Screening crystals that contain tellurium by maximum zone-centre phonon frequency without LO shift

Among 13 crystals that contain tellurium, we look for one whose maximum zone-centre phonon frequency without LO shift is 327.7 cm⁻¹, to within 10.0 cm⁻¹. Each candidate is calculated in turn with PET-MAD-S 1.6, using UPET. Previous calculations provide the mean nearest-neighbour distance for all candidates. They are shown in the table that follows.

| candidate | mean nearest-neighbour distance (Å) |
|---|---|
| Ta4AlTe4Se4 (F-43m) | 2.550 |
| TeO3 (R-3c) | 1.932 |
| GeSnTeS (P4/mmm) | 2.943 |
| Mg2Zn3CdTe6 (P3m1) | 2.695 |
| Cd5Pb3Te8 (Cm) | 2.879 |
| MgZn4Te5 (I-4m2) | 2.664 |
| Zn4TeSe2S (Pmm2) | 2.426 |
| K2YTe2F (Cmmm) | 2.830 |
| Pb5TeSe2S2 (I4mm) | 2.953 |
| Cs2TeBrF6 (Fm-3m) | 2.418 |
| Sn8Pb2Te5Se5 (Cm) | 2.986 |
| CaTe (rock salt) | 3.193 |
| SnPb3Te4 (C2/m) | 3.233 |

For crystals that contain tellurium, previous results indicate that the mean nearest-neighbour distance and the maximum zone-centre phonon frequency without LO shift tend to move in opposite directions, those with a larger mean nearest-neighbour distance mostly having a lower maximum zone-centre phonon frequency without LO shift. We use this to pick candidates. The search starts with SnPb3Te4. Its maximum zone-centre phonon frequency without LO shift is 106.2 cm⁻¹. To bring the value up, we move to a smaller mean nearest-neighbour distance and take K2YTe2F, at 2.830 Å. The calculation gives 184.4 cm⁻¹. The value falls short, so we pick MgZn4Te5, whose mean nearest-neighbour distance is smaller at 2.664 Å. It yields 301.1 cm⁻¹. The result lies below the target. We therefore turn to a crystal with a smaller mean nearest-neighbour distance, namely Ta4AlTe4Se4 (2.550 Å), and obtain 323.5 cm⁻¹. This crystal is therefore the one we were looking for.